Setting the density of Al2CdS4 (I-4) by means of the pressure

The question here is at which pressure the density of Al2CdS4 (I-4) reaches 3.41 g/cm³, within 0.02 g/cm³. I answered it with PBE calculations in GPAW. I could run the calculations only at the following settings: 0, 2, 4 and 6 GPa.

My first calculation was made at 0 GPa and gave 3.00 g/cm³. It is known that pressure raises the density. Because the current value was too low, this pointed to 4 GPa as the next setting, and the run there gave 3.28 g/cm³.

According to a linear estimate, the target lies at about 5.9 GPa. The run at 6 GPa, as close to this as the settings allow, gave 3.40 g/cm³. Since this value lies within the tolerance, no further runs were needed, and the search took three runs in total.